Using Quantum ESPRESSO with PBE, we search for the strain along [0001] under uniaxial stress at which YNbSN2 (P-6m2) reaches a volume per atom of 14.981 Å³, within 0.006 Å³. Calculations are available only at the following settings: -0.5, 0, +0.5 and +1 %.

The search begins at 0 %, where the result is 15.020 Å³. The value so far is too high. Since stretching a crystal usually gives it more volume, the next setting should lie on the side this indicates, so we try -0.5 %. It gives 14.983 Å³. At -0.5 % we obtain 14.983 Å³, which meets the target. In total the search needed two runs.